I looked for the thickness of a film with (11-20) faces that brings the mean nearest-neighbour distance of Zn2CdO3 (P3m1) to 1.9876 Å, within 0.0020 Å, using PBE in VASP 6.6.1 and trying one setting after another. I should add that I can only run the calculations at 5.1, 6.7, 8.4 and 10.1 Å and at nothing in between.

My starting point was 6.7 Å, and the result there was 1.9647 Å. The value was too low. A single run says nothing about the direction, so the second run went to 8.4 Å, where the result was 1.9819 Å.

This was in the right direction but still short, so I continued to 10.1 Å and got 1.9884 Å. Since this lies within the tolerance, the search was complete after three runs.